We look for the share of Se replaced by S at which Pb2TeSe (Pmmm) has a density of 7.974 g/cm³, within 0.010 g/cm³, using r2SCAN+rVV10 in the unnamed plane-wave code. Runs are possible only at the following settings: 0, 33.3, 66.7 and 100 %.

Starting at 100 %, we get 7.884 g/cm³. Since the first run already used a setting at the edge of the range and gave too low a value, only one direction is left. The run with 33.3 % gives 8.057 g/cm³.

A linear estimate from the last two runs puts the target near 65 %. We run at 66.7 %, the closest setting available, and get 7.970 g/cm³. At 66.7 %, the result of 7.970 g/cm³ meets the target of 7.974 g/cm³, after three runs.